# Which of the crystals that contain aluminium has the wanted band gap?

We have 10 crystals that contain aluminium and want one with a band gap of 5.87 eV, within 0.20 eV. The band gap is calculated for one candidate at a time, with G0W0@PBE using VASP. These calculations start from structures that had been relaxed with PBE, not with the method used for the values themselves.

The table below gives the known mean atomic mass of each candidate.

| candidate | structure | mean atomic mass (u) |
|---|---|---|
| TaNbAl2N4O2 | P1 | 41.6 |
| Al3InAs4 | Pm | 61.9 |
| K2ZrAlBO6 | R3m | 27.6 |
| ScAlGaN3 | Imm2 | 30.6 |
| VAlO4 | I-4m2 | 23.7 |
| Y2AlInN4 | P-4m2 | 47.0 |
| Al3BN4 | Pm | 18.5 |
| AlGa2InAs2P2 | Pm | 61.6 |
| AlN | P6_3/mmc | 20.5 |
| AlB3N4 | P-43m | 14.4 |

Since earlier results for crystals that contain aluminium show that a higher mean atomic mass mostly goes with a smaller band gap, we can use the mean atomic mass to guide the choice.

1. First we calculate TaNbAl2N4O2 and obtain 4.46 eV.
2. As the value falls short of the target, a crystal with a lower mean atomic mass is chosen next. This is K2ZrAlBO6, at 27.6 u, and the result is 5.26 eV.
3. Joining the last two results with a straight line points to a mean atomic mass near 16.9 u. The closest remaining candidate is Al3BN4, at 18.5 u, which yields 5.78 eV.

Since the result lies within the tolerance of the target, this is the crystal we were searching for.